To locate the share of Ni replaced by Pd giving a lattice parameter a of 2.733 Å (within 0.002 Å) for Al3Ni2 (R-3m), a series of PET-MAD-S 1.6 calculations was run in UPET. The grid of settings comprised 0, 7.14, 12.5 and 25 % only.

Starting at 12.5 %, we obtained 2.749 Å. A second run was needed to determine the direction, because the value was too high. At 0 % it gave 2.728 Å.

Since the results at 0 % and 12.5 % bracketed the target, 7.14 % was chosen next and gave 2.740 Å. The settings 0 % and 7.14 % are neighbours, and the target of 2.733 Å lay between their results. Neither result fell within the tolerance, so the search ended without a match. The closest was 0 % at 2.728 Å. A linear estimate between the two put the target near 3.0 %.

The following table summarizes every run carried out for this section, in chronological order.

```json
[
  {"share replaced (%)": 12.5, "a (Å)": 2.749},
  {"share replaced (%)": 0, "a (Å)": 2.728},
  {"share replaced (%)": 7.14, "a (Å)": 2.740}
]
```